## Tuning the volume per atom of NaRhO2 (R-3m) by biaxial strain in the (0001) plane

This search varies the biaxial strain in the (0001) plane for NaRhO2 (R-3m). The target is a volume per atom of 10.89 Å³, give or take 0.02 Å³. The calculations use PBEsol in Quantum ESPRESSO. Runs are possible only at 0, +1, +2 and +3 %.

At 0 %, the first run yields 10.78 Å³. So far the result is too low. Since stretching a crystal usually gives it more volume, the next run uses +2 %. The result is 11.01 Å³. A straight line through the two latest points suggests +1.0 %. Running at +1 %, as close as the settings allow, gives 10.89 Å³. This is close enough to the target of 10.89 Å³. The search is complete.